It was to be found at which pressure the density of InF3 (R-3c) comes to 5.840 g/cm³, within 0.060 g/cm³. For this, calculations were run with r2SCAN in VASP. The settings at which runs are possible are limited to 0, 5, 10 and 15 GPa.

The search was started at 0 GPa, where 4.884 g/cm³ was obtained. So far the value is too low. The next setting, 5 GPa, was picked on the side indicated by the fact that pressure raises the density, and it gave 5.513 g/cm³. The step brought the value closer, but not close enough, so 15 GPa was tried next, further in the same direction. It gave 6.080 g/cm³. The last two runs, joined by a straight line, reach the target at about 10.8 GPa. The run at 10 GPa, the nearest available setting, gave 5.831 g/cm³. The tolerance is met by this value, so the search was concluded.